This entry identifies which of 10 films that contain gallium has a surface energy of 0.244 J/m², within 0.060 J/m². It calculates the surface energy for one candidate at a time with PBEsol in Quantum ESPRESSO.

Earlier calculations give the mean nearest-neighbour distance of each candidate, as the following table lists.

| candidate | crystal structure | film | mean nearest-neighbour distance (Å) |
|---|---|---|---|
| GaInS3(11-20) | R3c | 12.7 Å | 2.29 |
| LiGaO2(11-20) | R-3m | 5.8 Å | 1.91 |
| GaInO3(10-10) | P6_3/mmc | 5.8 Å | 1.96 |
| AlGaInN3(010) | Cm | 9.7 Å | 1.91 |
| MgScGaO4(11-20) | R3m | 6.6 Å | 1.92 |
| GaAl3N4(010) | Cm | 7.8 Å | 1.85 |
| GaAgTe2(110) | I-42d | 4.5 Å | 2.58 |
| GaInCu2O4(10-10) | P-3m1 | 8.2 Å | 1.89 |
| Ga2AsP(11-20) | R3m | 7.8 Å | 2.36 |
| Al3GaInAs5(100) | Imm2 | 8.1 Å | 2.46 |

Earlier results for films that contain gallium show that those with a larger mean nearest-neighbour distance mostly have a lower surface energy. This guides the choice of candidates.

The search starts with GaInO3(10-10), whose surface energy comes out at 0.905 J/m². That is too high, so the next candidate has a larger mean nearest-neighbour distance: GaInS3(11-20), with a mean nearest-neighbour distance of 2.29 Å. It gives 0.262 J/m². This crystal meets the target of 0.244 J/m², so no further candidate follows.